# Screening crystals with the rutile structure for a target mean nearest-neighbour distance

To find a mean nearest-neighbour distance of 2.002 Å, within 0.020 Å, among 12 crystals with the rutile structure, we calculate the mean nearest-neighbour distance of single candidates in turn, with SevenNet-l3i5 in SevenNet.

The table below lists the mean atomic mass of each candidate, which is already known.

| candidate | mean atomic mass (u) |
|---|---|
| VF2 | 30 |
| RuPb2 | 172 |
| OsO2 | 74 |
| Hf2N | 124 |
| CaF2 | 26 |
| MgF2 | 21 |
| PtO2 | 76 |
| RhO2 | 45 |
| PbO2 | 80 |
| OsSe2 | 116 |
| CdF2 | 50 |
| OsS2 | 85 |

We let earlier results for crystals with the rutile structure guide the choice. In those, a higher mean atomic mass mostly came with a larger mean nearest-neighbour distance.

First we calculate Hf2N and find 2.236 Å.

The result is above the target. We therefore try OsO2, with a lower mean atomic mass of 74 u, and obtain 1.971 Å.

A straight line through the last two results puts the target at a mean atomic mass of about 80 u. Among the crystals left, PbO2 comes nearest, with 80 u, and it gives 2.191 Å.

The value lies above the target. Moving to a lower mean atomic mass, we calculate PtO2, whose mean atomic mass is 76 u, and get 2.013 Å.

This crystal meets the requirement, which completes the search.